At which pressure does the change in volume per atom of ZrO2 (fluorite) come to −1.01 %, within a tolerance of 0.10 %? To answer this, a series of rigid-ion Morse calculations was run in LAMMPS. Calculations are available only at 3, 6, 9 and 12 GPa, so the answer can be given only in terms of these settings.

The first run, at 9 GPa, gives −2.72 %.

Since the result is too low and the direction of change is not yet known, a second run is carried out at 6 GPa, which yields −1.87 %.

Drawing a straight line through the two most recent runs places the target at roughly 3.0 GPa, so the next run is made at the nearest available setting, 3 GPa, and gives −0.96 %.

Since this agrees with the target of −1.01 % within the tolerance, no further runs are needed.